## Finding the pressure that gives CdPbH4 (P4/mmm) a chosen change in volume per atom

For CdPbH4 (P4/mmm), the change in volume per atom is to reach -9.46 %, within 0.40 %. The pressure needed for this is found with PBE calculations in VASP 6.6.1. Values can be obtained at 2, 4, 6 and 8 GPa, but not in between.

The search starts at 2 GPa. This gives -3.66 %.
Too high a result at the end of the range leaves only one direction open. The first run gave such a result. The next run therefore uses 6 GPa. It yields -9.27 %.
This is within the tolerance. The search ends here.